## Adjustment of the minimum direct gap of Zn2TeSe (P3m1) through the pressure

The question addressed here is which pressure yields a minimum direct gap of 1.203 eV for Zn2TeSe (P3m1), within 0.010 eV. It is answered by GLLB-SC calculations in GPAW 26.7.0. The geometries were not relaxed in these calculations but had been optimized earlier with PBEsol. Runs can be carried out at 0, 2, 4, 6 and 8 GPa and at no other settings.

The search is started at 6 GPa, which yields 1.322 eV. This value is too high. Since a single run does not show in which direction the setting must be changed, a second calculation is performed at 4 GPa, which gives 1.266 eV. The straight line through the two latest values crosses the target at roughly 1.8 GPa. Accordingly, 2 GPa is chosen as the nearest available setting, and 1.200 eV is obtained. This result meets the target within the tolerance. The search was accordingly concluded, three runs having been made in all.